We now seek, among 12 sheets that contain selenium, a crystal with an electron affinity of 4.29 eV, allowing 0.04 eV. The electron affinity is obtained with PBE+D3(BJ) in GPAW 26.7.0 for one candidate after another. We begin from the band gap of the candidates, available from earlier calculations and listed below.

| candidate | form | band gap (eV) |
|---|---|---|
| SrSbSe3 | 2 layers | 1.321 |
| Bi2Te2Se | 3 layers | 0.367 |
| ZrHf2Se6 | 3 layers | 0.305 |
| ZrSeS | turned 180°, S over S | 0.546 |
| SbAsTe2Se | 2 layers | 0.537 |
| GeSeS | single layer | 0.000 |
| BiSbTeSe2 | parallel, Se over Sb | 0.689 |
| HfSeS | parallel, S over S | 0.644 |
| Bi2Se2S | turned 180°, Se over Bi | 0.572 |
| PtSe2 | parallel, Se over Pt | 0.645 |
| In8Te2Se5S | single layer | 1.517 |
| ZnPbSe2 | single layer | 1.402 |

Earlier results for sheets that contain selenium show that those with a larger band gap mostly have a smaller electron affinity. This guides the choice of the next candidate.

We begin with BiSbTeSe2 and obtain 4.64 eV.

Since the value is too high, the next candidate is ZnPbSe2, with a larger band gap of 1.402 eV. Its result is 4.56 eV.

To bring the value down, we move to a larger band gap and take In8Te2Se5S, at 1.517 eV. The calculation gives 4.31 eV.

Its result lies within the tolerance of the target, so this is the crystal sought, found after three runs.